To find the share of Pt replaced by Pd for which the density of Pt (fcc) is 13.9 g/cm³ (within 0.5 g/cm³), I ran a series of r2SCAN calculations in VASP. Only 0, 25, 50, 75 and 100 % can be used as settings.

I started at 0 %, which gives 21.1 g/cm³. First run: an extreme setting, and the value is too high. There is nothing further out in that direction, so the search moves the other way. 50 % gives 16.6 g/cm³.

A straight line through the last two runs reaches the target at about 80 %. The nearest available setting is 75 %, which gives 14.2 g/cm³. That is close enough to the target of 13.9 g/cm³, and no further runs were needed.